The question here is what biaxial strain in the (0001) plane brings the strain normal to the plane of MoSe2 (P6_3/mmc) to -1.0 %, within 0.1 %. Runs with PBE+D3(BJ) in GPAW are used to find it. The data set contains runs for -3, -1.5, +1.5 and +3 %, and for no other settings.

A first run is made at -3 %. It gives 1.3 %. So far the value is too high. It is known that a crystal that is stretched in a plane usually gets thinner across it. This points to -1.5 % as the next setting, and the run there gives 0.6 %. A straight line through the last two runs reaches the target at about +1.9 %. The nearest available setting is +1.5 %, which gives -0.6 %. Drawing a straight line through the last two results puts the target near +2.5 %. The closest setting that can be used is +3 %, and it gives -1.2 %. No available setting gives a result close enough to -1.0 %. The target lies between the results of two neighbouring settings, +1.5 % and +3 %, and neither is within the tolerance. +3 % comes closest, with -1.2 %. On a straight line between the two results, the target falls at about +2.5 %.